Runs with PBE in SIESTA 5.4.2 are used to find a crystal with an effective hole mass of 0.342 mₑ, within 0.050 mₑ. There are 16 crystals that contain zinc to choose from, and they are calculated one at a time. The table shows the band gap for each candidate. These values were obtained in earlier calculations.

```
candidate      structure  band gap (eV)
ZnCd3Se2S2            Pm           0.77
ZnCdTe2            P-4m2           0.91
ZnPdO2              Pmna           0.90
Mg3Zn5O8            P3m1           1.34
Zn3Cd2SeS4            Cm           1.39
Zn3Cd2HgS6            P1           1.30
MgZn5Al3GaO12         Cm           1.84
Mg3ZnCd2Se3S3         Cm           1.70
Zn4CdS5              R3m           1.72
Ca8ZnCdO10          R-3m           2.58
ZnBeS2              P3m1           3.17
ZnBe3Hg2Te6         P3m1           0.70
ZnCdSiGeO6            R3           1.52
Mg5ZnHg2Se4S4         P1           1.50
Zn2CdSnO4             Pm           0.35
Zn8Te5Se2S            Pm           0.58
```

Within crystals that contain zinc, the effective hole mass is mostly larger where the band gap is larger. This rule from earlier results directs the search.

Candidate 1 is Ca8ZnCdO10, with an effective hole mass of 1.356 mₑ. The value is above the target. The next candidate should have a smaller band gap. Zn3Cd2HgS6 has 1.30 eV, and it gives 0.348 mₑ. This is within the tolerance. This crystal is the one sought.